# A crystal of the required longitudinal speed of sound among crystals that contain aluminium

We searched among 11 crystals that contain aluminium for one with a longitudinal speed of sound of 4.074 km/s, within 0.100 km/s, calculating the longitudinal speed of sound of one candidate at a time with PET-MAD-S 1.6 in UPET.

The table below listed the candidates with their mean atomic mass, which was known before the search began.

| candidate | structure | mean atomic mass (u) |
|---|---|---|
| Y2AlGe2Sn | C2/m | 78.13 |
| Ta3Al2C5 | C2/m | 65.69 |
| AlGa7Sb4As4 | Pm | 81.36 |
| LaAl2GaSb4 | Cm | 93.70 |
| Li2AlInSe4 | I-4 | 58.95 |
| Al4In2SbAs3P2 | Cm | 62.17 |
| Al4Cd2Se7S | R3m | 65.54 |
| Y3Al2InN6 | P3m1 | 43.30 |
| Al4Sb2AsP | Pm | 57.17 |
| Al4SbAs3 | P-43m | 56.81 |
| AlGa4N5 | I-4 | 37.59 |

The choice was guided by earlier results for crystals that contain aluminium: among them, a higher mean atomic mass mostly came with a lower longitudinal speed of sound.

For the first candidate, Al4Sb2AsP, the calculation gave 5.342 km/s.

Since the last result was too high, a candidate with a higher mean atomic mass was taken. For AlGa7Sb4As4 (81.36 u), 4.449 km/s was obtained.

According to a straight line through the two latest points, the target corresponded to a mean atomic mass near 91.52 u. We chose LaAl2GaSb4, whose mean atomic mass of 93.70 u came closest, and obtained 3.739 km/s.

After three runs, the search was stopped. The results gathered and the guiding rule placed the mean atomic mass of the wanted crystal between 81.36 u and 93.70 u, but no remaining candidate had a value there. Of the crystals computed, LaAl2GaSb4 came closest, with 3.739 km/s.